Tuning the lattice parameter a of HgSe (zinc blende) through the share of Hg replaced by Cd

We searched for the share of Hg replaced by Cd that gave HgSe (zinc blende) a lattice parameter a of 6.272 Å, within 0.004 Å. The calculations used PBE in VASP. The available settings were 0, 25, 50, 75 and 100 %. No others could be used.

A first run at 25 % came out at 6.254 Å. This was too low. With one run only, the direction was unknown. A run at 50 % gave 6.237 Å. We had gone the wrong way. We turned back and ran at 0 %. It gave 6.271 Å. The target was 6.272 Å, and this result fell within the tolerance. The search ended.